Finding the volume per atom that gives GaGe (zinc blende) a chosen pressure

The aim is to find the volume per atom at which GaGe (zinc blende) has a pressure of 4.4 GPa, within 0.5 GPa. Method: PBEsol in the unnamed code. The search is limited to 21.722, 24.348, 24.48, 25.33, 25.444, 26.368, 26.724 and 27.018 Å³, as runs at other settings are not possible.

A run at 25.33 Å³ yields -4.2 GPa. The value so far is too low. Since a smaller volume means a higher pressure, the next setting is 24.48 Å³. It gives -2.8 GPa. The last step went the right way but not far enough. At 21.722 Å³, further on, the result is 4.2 GPa. The result lies within the tolerance, so no further run is needed.